At which pressure does the mean nearest-neighbour distance of CrReS6 (P4/m) reach 2.067 Å, within 0.005 Å? We answer this with calculations using PBEsol in VASP 6.6.1. We can only run the calculations at the following settings: 0, 5, 10 and 20 GPa. Values in between are not available.

The first run, at 0 GPa, gives 2.161 Å. Our result is too high, so we need to move the setting. We know that pressure usually brings the atoms closer together. That points us to 5 GPa, which gives 2.133 Å.

A linear estimate based on the last two runs points to about 16.8 GPa. At 20 GPa, the nearest available setting, the result is 2.070 Å. Good, that lies within the tolerance of the target value. The search ends here.